Finding the strain along [110] under uniaxial stress that gives Ir (fcc) a chosen density

At which strain along [110] under uniaxial stress does the density of Ir (fcc) reach 22.561 g/cm³, within 0.010 g/cm³? This section answers the question with vdW-DF-cx calculations in VASP. The runs can only be made at the following settings: -0.8, 0, +0.8 and +1.6 %.

We start at 0 %. This gives 22.459 g/cm³.

We know that stretching a crystal usually lowers its density. With the current value too low, this points to -0.8 % as the next setting, which gives 22.555 g/cm³.

Since this is close enough to 22.561 g/cm³, the search is complete.